Determination of the biaxial strain in the (100) plane that yields a prescribed volume per atom in Mg2SiSnN4 (I-4)

Calculations with PET-OMat-S in UPET are used to find the biaxial strain in the (100) plane for which Mg2SiSnN4 (I-4) attains a volume per atom of 12.31 Å³, to within 0.02 Å³. The settings considered here are restricted to -1.5, -0.75, 0, +0.75 and +1.5 %.

An initial run is made at +0.75 % and results in 12.61 Å³. It is known that stretching a crystal usually gives it more volume. With the current value too high, the calculation was therefore repeated at 0 %, which yielded 12.52 Å³.

From a straight line through the two most recent results, the target is expected at about -1.75 %. The run is made at -1.5 %, the nearest available setting, and gives 12.32 Å³. With this value, the target of 12.31 Å³ is met within the tolerance, so the search was ended after three runs.